This search finds the biaxial strain in the (001) plane for which Ti4CN3 (Cmmm) reaches an in-plane stress of 4.8 GPa, with a tolerance of 0.7 GPa. Runs use CHGNet 0.3.0 in the chgnet package. Only the following settings are available for runs: -2, -1, +1 and +2 %.

The search begins at +2 %, with a result of 6.8 GPa.

The value is too high. Since more stretching needs more tensile stress, the next run uses +1 %, which gives 3.4 GPa.

Look at +1 % and +2 %. No other setting lies between them. The target of 4.8 GPa falls between their results. But both results miss the tolerance. So the search ends with +1 % as the closest, at 3.4 GPa. Drawing a straight line between the two results gives about +1.4 %.